## Screening crystals that contain antimony for a given volume per atom

This section identifies which of 12 crystals that contain antimony reaches a volume per atom of 27.1 Å³ to within 0.6 Å³. Each candidate is calculated in turn with PBEsol in VASP 6.6.1. The mean atomic mass, known beforehand for all candidates, is given in the table below.

\begin{tabular}{lr}
\hline
candidate & mean atomic mass (u) \\
\hline
Ga2In4Sb3AsP2 (P1) & 91.7 \\
Al5In2Sb7 (I-4m2) & 86.9 \\
Zn2AuSbO4 (P2/m) & 64.2 \\
In5Sb3P2 (R3m) & 100.1 \\
BaSr3BiSb (Imm2) & 121.8 \\
GaIn2SbN4 (P3m1) & 59.6 \\
Al2Ga2SbAsP2 (C2) & 56.5 \\
Li6CoSb2 (P-62m) & 38.2 \\
In2AuSn2Sb (R3m) & 131.0 \\
Al2SbP (R-3m) & 51.7 \\
Pd12Sn3Sb (Fmm2) & 109.7 \\
Al4Sb3As (Cmmm) & 68.5 \\
\hline
\end{tabular}

Earlier results for crystals that contain antimony link a higher mean atomic mass to a larger volume per atom in most cases, and the candidates are chosen accordingly.

As the first candidate, Li6CoSb2 has a volume per atom of 17.4 Å³. Being below the target, the result calls for a higher mean atomic mass. The next candidate, Al4Sb3As at 68.5 u, gives 20.6 Å³. Drawing a straight line through the last two points gives a mean atomic mass of about 130.0 u for the target. In2AuSn2Sb, with 131.0 u, is the nearest of those left and gives 26.9 Å³. This crystal is therefore the one sought, found after three runs.